**Adjusting the biaxial strain in the (001) plane until Zn2SiO4 (I-42d) has the wanted volume per atom**

At what biaxial strain in the (001) plane does Zn2SiO4 (I-42d) reach a volume per atom of 11.62 Å³, to within 0.01 Å³? I run PBE calculations in SIESTA to answer that. I can run the calculations at -1.5, -0.75, 0, +0.75 and +1.5 % and at no other settings.

My first run is at -0.75 %. It gives 11.67 Å³. The value so far is too high. Since stretching a crystal usually gives it more volume, I move to -1.5 %, which gives 11.62 Å³. That result is close enough to 11.62 Å³, and the search ends after two runs.